Tuning the volume per atom of MoB (I4_1/amd) by strain along [001] under uniaxial stress

This brief looks for the strain along [001] under uniaxial stress at which MoB (I4_1/amd) has a volume per atom of 10.40 Å³, to within 0.01 Å³. The calculations use MACE-MPA-0 and are run with MACE. For reference, the available settings are -4.5, -3, -1.5 and 0 %, and no others.

Starting at −1.5 %, the calculation gives 10.34 Å³.

A value that is too low calls for a change of setting, and stretching a crystal usually gives it more volume. The next choice is 0 %, with a result of 10.40 Å³.

The value is now close enough to 10.40 Å³, and the search ends after two runs.